The thickness of a film with (10-10) faces at which CdS (wurtzite) reaches a target surface energy

The aim here is to find the thickness of a film with (10-10) faces that gives CdS (wurtzite) a surface energy of 0.243 J/m² within 0.004 J/m². All calculations were done with PBE in Quantum ESPRESSO. Only 3.6, 7.3, 10.9 and 14.6 Å can be used as settings.

A first run at 10.9 Å results in 0.320 J/m². The first result exceeds the target. To find out which way to go, I made a second run at 14.6 Å and obtained 0.322 J/m². That moved the result away from the target, so the next run was on the other side, at 7.3 Å. It yields 0.307 J/m². The last step went in the right direction but not far enough, so I continued to 3.6 Å. It gives 0.242 J/m². That is close enough to the target of 0.243 J/m², and no further runs were needed.